At which biaxial strain in the (110) plane does the band gap of PbTe (rock salt) reach 0.721 eV, within 0.008 eV? This section answers the question with PBE calculations in VASP 6.6.1. Calculations are available at -1.5, -1, -0.5 and 0 % and at no other settings.

The first run, at 0 %, gives 0.832 eV. The first run used a setting at one end of the range, and its value came out too high. Only settings on one side remain, so the next run uses -0.5 %. It gives 0.781 eV. A straight line through the last two runs reaches the target at about -1.09 %. The nearest available setting is -1 %, which gives 0.725 eV. That is close enough to 0.721 eV, and no further runs are needed.